Problem: at which biaxial strain in the (0001) plane does the density of Na2HCl (R-3m) reach 1.825 g/cm³, within 0.004 g/cm³? We answer this with PET-MAD-S 1.6 calculations in UPET 0.3.1. Calculations are available only at the following settings: 0, +1, +2 and +3 %.

At 0 %, the first result is 1.850 g/cm³. So far the result is too high. We know that stretching a crystal usually lowers its density. Following that, the next run uses +1 % and yields 1.823 g/cm³.

That value lies close enough to the target of 1.825 g/cm³, and the search stops after two runs. Between the runs, an interpolation puts exactly 1.825 g/cm³ at roughly +0.93 %.